Using r2SCAN in the unnamed plane-wave code, we calculate the formation energy of 10 crystals of space group P31m that contain sulfur one after another until one reaches −0.314 eV/atom within 0.020 eV/atom. The table collects the mean atomic mass of the candidates, which we know before starting.

```
candidate      mean atomic mass (u)
Cd6Te3SeS2                    100.0
CdHg5S6                       109.0
MgZn5Te3S3                     69.2
ZnCd5SeS5                      72.2
Zn2CdSn3Se3S3                  77.7
Zn6Te3SeS2                     76.5
Hg6Te3SeS2                    144.1
Na6S5O                         26.2
AlGa2Ag3S6                     56.9
MgCd5SeS5                      68.8
```

Earlier results for crystals of space group P31m that contain sulfur show that those with a higher mean atomic mass mostly have a higher formation energy, and this trend guides the choice among the candidates.

A first calculation for MgCd5SeS5 gives −0.949 eV/atom. The value falls short of the target, and we choose Hg6Te3SeS2, whose mean atomic mass is higher at 144.1 u. It gives −0.180 eV/atom. Since the result is too high, the next candidate has a lower mean atomic mass. For CdHg5S6 (109.0 u), we obtain −0.325 eV/atom. This crystal is the one sought, and the search ends.